The task is to find the biaxial strain in the (0001) plane at which ScGa2InO6 (R3) has a density of 6.085 g/cm³, to within 0.010 g/cm³. Each run uses PBEsol in Quantum ESPRESSO. Runs can only be done at -1.5, -0.75, 0, +0.75 and +1.5 %. Nothing in between is available.

Starting at 0 %, the calculation returns 6.036 g/cm³. The value so far is too low. Since stretching a crystal usually lowers its density, the next run moves to −1.5 %, which gives 6.138 g/cm³.

A straight line through the last two runs reaches the target at about −0.72 %. The nearest available setting is −0.75 %, which gives 6.087 g/cm³. The target of 6.085 g/cm³ is met within the tolerance, and the search finishes after three runs.